A search among crystals that contain scandium for a crystal with a given effective hole mass

The question is which of 16 crystals that contain scandium has an effective hole mass of 2.5 mₑ, within 0.1 mₑ. We calculate the effective hole mass for one candidate at a time, with LDA in VASP.

The following table gives, for each candidate, the band gap as found in earlier calculations.

| candidate | structure | band gap (eV) |
|---|---|---|
| YScInN3 | C2/m | 0.888 |
| ScAl2GaN4 | R-3m | 1.137 |
| YScAl2O6 | P-3m1 | 4.025 |
| ScInSi2O7 | C2 | 3.693 |
| Sc2AlGaO6 | P-6m2 | 3.325 |
| Sc3AlO6 | R-3 | 4.049 |
| ScPtSb | half-Heusler | 0.702 |
| Sc2Ga2InN5 | R-3m | 0.880 |
| ScTaSi2O8 | I-4m2 | 3.704 |
| ScGa2N3 | I-4m2 | 2.006 |
| ScAlO3 | R-3c | 3.973 |
| YScAl2N4 | Pmmm | 0.536 |
| ScAl2InN4 | P3m1 | 1.668 |
| Sc3AlInN5 | Imm2 | 0.710 |
| Lu2ScAlO6 | P-6m2 | 2.993 |
| ScAl2GaN4 | P3m1 | 2.822 |

To guide the choice, we rely on a trend seen in earlier results for crystals that contain scandium: where the band gap is larger, the effective hole mass is mostly larger as well.

1. Run 1: ScAl2InN4, which gives 0.8 mₑ.
2. That is too low, so a crystal with a larger band gap is next: Sc3AlO6, with a band gap of 4.049 eV. It gives 2.5 mₑ.

Hence this crystal is the one we set out to find, and the search ends.